Finding a crystal with a given elastic constant C13 among crystals of space group P-3m1

Which of 11 crystals of space group P-3m1 has an elastic constant C13 of 35.0 GPa, within 5.0 GPa? We answer this one candidate at a time. Each calculation uses PET-OMat-S in UPET 0.3.1.

From earlier calculations we have the following mean nearest-neighbour distances.

<table>
<tr><th>candidate</th><th>mean nearest-neighbour distance (Å)</th></tr>
<tr><td>AuSn2Sb</td><td>2.9830</td></tr>
<tr><td>TiWSe2</td><td>2.5901</td></tr>
<tr><td>MnMoP2</td><td>2.3555</td></tr>
<tr><td>Hf2TiC3</td><td>2.2633</td></tr>
<tr><td>CrAgTe2</td><td>2.8422</td></tr>
<tr><td>NiIr2Si6</td><td>2.4136</td></tr>
<tr><td>Cs2BaTiS4</td><td>2.9774</td></tr>
<tr><td>Ba2CaSi6</td><td>2.6961</td></tr>
<tr><td>Ba3Mn4PbO12</td><td>2.1236</td></tr>
<tr><td>MgPb2SeS2</td><td>2.8672</td></tr>
<tr><td>TiMoN2</td><td>2.1480</td></tr>
</table>

For crystals of space group P-3m1, mean nearest-neighbour distances and elastic constants C13 mostly move in opposite directions in earlier results. So a larger mean nearest-neighbour distance points to a lower elastic constant C13. The choice follows this rule. We start with Cs2BaTiS4. The result is 17.8 GPa. The value is too low. We choose MgPb2SeS2, whose mean nearest-neighbour distance is smaller, at 2.8672 Å. It returns 38.3 GPa. The result meets 35.0 GPa. So this crystal is the answer.